## Search among crystals that contain tellurium for a target effective hole mass

The aim was to find, among 10 crystals that contain tellurium, one whose effective hole mass is 0.31 mₑ to within 0.01 mₑ. I used r2SCAN in VASP and calculated one candidate at a time.

Earlier calculations give the minimum direct gap of all candidates, as listed below.

\begin{tabular}{lr}
\hline
candidate & minimum direct gap (eV) \\
\hline
MgHgTe2 (P3m1) & 0.608 \\
Zn5HgTe6 (Pm) & 1.193 \\
MgBe3Te4 (P-43m) & 2.522 \\
Be4Te3Se (P-4m2) & 2.303 \\
Ag2HgSiTe3O (Cm) & 0.805 \\
Zn4CdTe4Se (R3m) & 0.814 \\
ZnCd2HgTe4 (P3m1) & 0.665 \\
Cd2TeSe (Cm) & 0.926 \\
Zn2CdTe3 (C222\_1) & 1.508 \\
Cs3AuTe (P6\_3/mmc) & 2.321 \\
\hline
\end{tabular}

Among crystals that contain tellurium, earlier results show that those with a larger minimum direct gap mostly have a larger effective hole mass. I used this to guide the choice.

1. A first run for Zn5HgTe6 gives 0.22 mₑ.
2. The result lies below the target, so the next candidate was Zn2CdTe3, with a larger minimum direct gap of 1.508 eV. Its result is 0.22 mₑ.
3. Too low, so I looked for a larger minimum direct gap and took Be4Te3Se (2.303 eV). The result is 0.32 mₑ.

So this is the crystal that the search was meant to find, reached after three runs.